This memo reports a search among 8 crystals with the fcc structure for one with a bulk modulus of 183 GPa, to within 10 GPa. Candidates are calculated one after another with revTPSS using VASP 6.6.1. From earlier calculations, the volume per atom of each candidate is:

| candidate | volume per atom (Å³) |
|---|---|
| Rh | 13.68 |
| Ir | 14.07 |
| Ti | 16.93 |
| Pd | 14.58 |
| Ni | 10.36 |
| Pt | 15.02 |
| Y | 31.72 |
| La | 34.57 |

Earlier results for crystals with the fcc structure show that those with a larger volume per atom mostly have a lower bulk modulus. This guides the choice of candidates.

Run 1: Ti, with 117 GPa.

Next, Rh, picked for its smaller volume per atom of 13.68 Å³ because the last value was too low. It returns 299 GPa.

Linear estimate from the last two results: a volume per atom of about 15.75 Å³. The closest candidate left is Pt, at 15.02 Å³, which yields 291 GPa.

After three runs, the search ends without a candidate. The guiding rule and the data collected place the required volume per atom between 15.02 Å³ and 16.93 Å³, and no remaining untried candidate lies there. Closest result: Ti, with 117 GPa.